Which strain along [010] under uniaxial stress gives TiWO4 (Cmmm) a density of 7.43 g/cm³, within 0.01 g/cm³? We find out by calculation with PBE in CP2K. Only the settings 0, +0.8, +1.6 and +2.4 % are open to us.

The starting point is +2.4 %. There the value is 7.32 g/cm³. At this point the value is too low. A known fact helps here: stretching a crystal usually lowers its density. It points the search toward +0.8 %. The value for +0.8 % is 7.40 g/cm³. The last two runs define a straight line. That line hits the target at roughly +0.20 %. The run at 0 %, the nearest setting, gives 7.43 g/cm³. That result is close enough to the target of 7.43 g/cm³. The search stops here.